# Zn4HgTeSe4 (Imm2): finding the biaxial strain in the (001) plane that gives a target density

At which biaxial strain in the (001) plane does the density of Zn4HgTeSe4 (Imm2) come to 5.895 g/cm³, within 0.010 g/cm³? This is determined here by calculations with Stillinger-Weber, carried out in LAMMPS. Runs can be performed at -2.4, -1.2, 0, +1.2 and +2.4 %, and at no settings in between.

At +1.2 %, the first calculation gives a value of 5.961 g/cm³. At this point the result is too high. It is known that stretching a crystal usually lowers its density. This points the search toward +2.4 %, where the value is 5.900 g/cm³. Since this falls within the tolerance, the search is finished.